## Band gap of ZrHf2Se5S (P3m1) as a function of biaxial strain in the (0001) plane

We search for the biaxial strain in the (0001) plane that brings the band gap of ZrHf2Se5S (P3m1) to 0.312 eV within 0.004 eV, using rev-vdW-DF2 in CP2K. Before these runs, PBE+D3(BJ) relaxes each crystal structure. We can run calculations only at 0, +0.5, +1 and +1.5 %.

A first calculation at +0.5 % returns 0.300 eV.

That is too low, and one run does not show which way to go, so the second run uses +1 %. It gives 0.319 eV. This search ends without a qualifying setting. The neighbouring settings +0.5 % and +1 % bracket the target of 0.312 eV, and neither falls within the tolerance. The closest result belongs to +1 %, at 0.319 eV. Linear interpolation between the two results gives about +0.82 % for the target.